Which of 12 crystals that contain gallium has a density of states near the Fermi level of 0.32 states/eV per atom, within 0.01 states/eV per atom? The density of states near the Fermi level is calculated with r2SCAN+rVV10 in VASP 6.6.1, one candidate at a time. The table lists the mean nearest-neighbour distance of each candidate from earlier calculations.

```
candidate    structure  mean nearest-neighbour distance (Å)
Li2GaPt          F-43m                                2.593
GaAuH4            Cmmm                                1.596
LiGa2Pt        Heusler                                2.636
ZnGa3       Cu3Au type                                2.860
Ga3SbAsP          P3m1                                2.430
GaInO2            P4mm                                2.022
GaCu2           I4/mmm                                2.526
Ga2PN            P-3m1                                2.282
AlGaAsN            R3m                                2.030
GaGe2BiSe5        P3m1                                2.657
GaS          rock salt                                2.598
GaB3As2N2         P3m1                                1.862
```

Among crystals that contain gallium, a larger mean nearest-neighbour distance mostly goes with a higher density of states near the Fermi level, according to earlier results. The search uses this.

For GaS, the first candidate, the density of states near the Fermi level is 0.40 states/eV per atom. This is above the target. A candidate with a smaller mean nearest-neighbour distance should help, and Ga3SbAsP has one, at 2.430 Å. Its result is 0.01 states/eV per atom. Linear estimate from the last two results: a mean nearest-neighbour distance of about 2.564 Å. Next is Li2GaPt, nearest at 2.593 Å, giving 0.32 states/eV per atom. This crystal is the one looked for, found after three runs.